### Screening crystals that contain aluminium by minimum direct gap

Which of 12 crystals that contain aluminium has a minimum direct gap of 0.8 eV, within 0.1 eV? We calculate the minimum direct gap for one candidate at a time, with LDA in SIESTA. HSE06 provides the relaxed structures. The calculations here start from them. Each candidate comes with a known mean atomic mass, listed below.

```
candidate,structure,mean atomic mass (u)
AlGaAg2Se4,I-4,78.54
AlAgSe2,I-42d,73.20
Li2AlGaSe4,I-4,53.31
GaAlAs2,I-42d,61.64
CaAl2O4,P2_1/m,22.58
MgAl4As4Se,R3m,51.09
Sr2NbAlO6,P4/mmm,39.11
Al4HgAs4Se,R3m,68.72
ZnAlNO,Pmc2_1,30.59
AlWO4,C2/m,45.80
CaAl4As4Se,R3m,52.67
MgAlNO,Pmc2_1,20.32
```

Among crystals that contain aluminium, a higher mean atomic mass mostly goes with a smaller minimum direct gap, as earlier results show. This guides our next pick. The search begins with MgAlNO, at a minimum direct gap of 3.3 eV. Too high. GaAlAs2 has a higher mean atomic mass, 61.64 u. Its result is 1.2 eV. We draw a straight line through the last two points. It predicts the target near a mean atomic mass of 69.51 u. The closest remaining candidate is Al4HgAs4Se (68.72 u). Its result is 1.0 eV. A straight line through the two latest results points to a mean atomic mass near 75.80 u. The remaining candidate closest to this is AlAgSe2 (73.20 u). The calculation yields 1.2 eV. Here the guide does not hold. AlAgSe2 moves away from the target, so the mean atomic mass is not the whole story. We go on. We need a lower value, so we move to a higher mean atomic mass. AlGaAg2Se4 has 78.54 u and gives 0.7 eV. This crystal fits the target of 0.8 eV. We end the search here.